Among 11 crystals with the rock-salt structure, one with an effective hole mass of 0.53 mₑ, within 0.04 mₑ, is sought. Each candidate gets its own PBE calculation in the unnamed plane-wave code. The candidates, with band gap as known from earlier calculations:

```
candidate  band gap (eV)
CaS                2.382
MgS                2.758
CaSe               2.083
CaTe               1.564
RbI                3.776
MgSe               1.772
CaO                3.658
RbBr               4.190
MgO                4.461
SrSe               2.251
GaN                0.408
```

For crystals with the rock-salt structure, earlier calculations found a larger effective hole mass mostly where the band gap is larger. The next candidate is picked on that basis.

A first calculation for MgO gives 0.85 mₑ. The value lies above the target. A smaller band gap is called for, and CaO, at 3.658 eV, gives 0.86 mₑ. Against the rule of thumb, CaO moved the result away from the target. So the band gap is not the only factor. Searching on. Since the value is too high, CaS is tried next for its smaller band gap of 2.382 eV. It gives 0.51 mₑ. This is the crystal sought, and the search ends.